Searching crystals that contain germanium for a chosen minimum direct gap

Among 11 crystals that contain germanium, we looked for one with a minimum direct gap of 1.78 eV, allowing 0.10 eV, and evaluated the candidates one by one with PBE in GPAW.

The mean nearest-neighbour distance of every candidate is available from earlier calculations and is collected here.

| candidate | mean nearest-neighbour distance (Å) |
|---|---|
| SiGe3O8 (Cmmm) | 1.8516 |
| SiGe (P6_3mc) | 2.4221 |
| GeS (R3m) | 2.5580 |
| SiGeO4 (R-3m) | 1.6548 |
| Si6GeSn (R3m) | 2.4242 |
| GePb3TeSe3 (Cm) | 2.8617 |
| Ge2Se3S (C2) | 2.3323 |
| SiGeO4 (Pnc2) | 1.8053 |
| Si7Ge (Cmm2) | 2.3721 |
| Ge4Se5S3 (C2) | 2.3199 |
| Si7GeC8 (Pm) | 1.9012 |

In earlier results for crystals that contain germanium, the minimum direct gap was mostly smaller where the mean nearest-neighbour distance was larger. The search uses this as a guide.

A first calculation for GePb3TeSe3 yields a minimum direct gap of 0.22 eV.

This is too low, so we turned to a crystal with a smaller mean nearest-neighbour distance: Si7Ge, whose mean nearest-neighbour distance is 2.3721 Å, gives 0.41 eV.

The value is below the target, and the next candidate therefore has a smaller mean nearest-neighbour distance. For Si7GeC8, with 1.9012 Å, the result is 2.14 eV.

The value is above the target, and the next candidate therefore has a larger mean nearest-neighbour distance. For Ge4Se5S3, with 2.3199 Å, the result is 1.91 eV.

Too high, so a larger mean nearest-neighbour distance was needed next. Ge2Se3S, with a mean nearest-neighbour distance of 2.3323 Å, yields 1.84 eV.

The target, 1.78 eV, is thus matched within the tolerance, and the search ends with this crystal after five runs.